Which of 11 crystals with the wurtzite structure has a band gap of 2.4 eV, to within 0.2 eV? Each candidate is calculated in turn with PBE in ABINIT. Previously calculated values of the formation energy are as follows for each candidate.

| candidate | formation energy (eV/atom) |
|---|---|
| RhGe | 0.0314 |
| AlP | -0.6345 |
| BeO | -2.7399 |
| MgTe | -0.8818 |
| SiGe | 0.0396 |
| NbN | -0.7798 |
| ZnS | -0.8174 |
| AlSb | -0.1667 |
| CdS | -0.6561 |
| AlN | -1.4138 |
| SiC | -0.2684 |

For crystals with the wurtzite structure, previous results suggest that the band gap is mostly smaller when the formation energy is higher, and the candidates are chosen with this in mind.

Starting with AlP, the result is 2.0 eV. Too low, so NbN is chosen next for its lower formation energy of -0.7798 eV/atom. Its result is 0.0 eV. NbN goes against the expected trend, moving the result away from the target. Other factors besides the formation energy must matter. As the result is too low, the search moves to a lower formation energy, choosing AlN (-1.4138 eV/atom). This gives 4.1 eV. Drawing a straight line through the two latest results gives a formation energy of about -1.1509 eV/atom. MgTe, with -0.8818 eV/atom, is the nearest of those remaining and gives 2.4 eV. That matches the target of 2.4 eV, and the search stops after four runs.